## Adjusting biaxial strain in the plane normal to [111] to reach a set shortest interatomic distance for PbSe (rock salt)

Calculations with LDA in the unnamed plane-wave code are used to find the biaxial strain in the plane normal to [111] at which the shortest interatomic distance of PbSe (rock salt) equals 3.017 Å to within 0.001 Å. Runs can only be made at the following settings: -2.5, -2.08, -1.67, -1.25, -0.83, -0.42, 0, +0.42, +0.83, +1.25, +1.67, +2.08 and +2.5 %.

The first run, at 0 %, gives 3.020 Å. The result so far is too high, and stretching a crystal usually moves its atoms apart. On that basis the search continues with -0.83 %, which returns 3.013 Å.

The last two runs, joined by a straight line, point to roughly -0.36 %. Run at -0.42 %: 3.017 Å. That meets the target of 3.017 Å within the set tolerance, so no further runs are needed.